## Tuning the minimum optical phonon frequency of ZrO2 (P4_2/mnm) by biaxial strain in the (001) plane

The question is at which biaxial strain in the (001) plane the minimum optical phonon frequency of ZrO2 (P4_2/mnm) reaches 55.2 cm⁻¹, within 3.0 cm⁻¹. I answer it with PBEsol calculations in VASP. My calculations are restricted to the settings -2.25, -1.5, -0.75 and 0 %, so I cannot evaluate any value in between.

My first calculation is at -1.5 %, with a result of 80.9 cm⁻¹. This is too high. With only one run, I cannot tell which way to go, so I try -0.75 % next. It gives 99.5 cm⁻¹. From a straight line through the last two results, I expect the target near -2.54 %. At -2.25 %, the nearest setting I can use, the result is 56.0 cm⁻¹. The run at -2.25 %, with 56.0 cm⁻¹, meets the target of 55.2 cm⁻¹. The search is finished after three runs.

All runs described so far are summarized below in the order in which I carried them out.

| strain (%) | min. optical phonon at Γ (cm⁻¹) |
|---|---|
| -1.5 | 80.9 |
| -0.75 | 99.5 |
| -2.25 | 56.0 |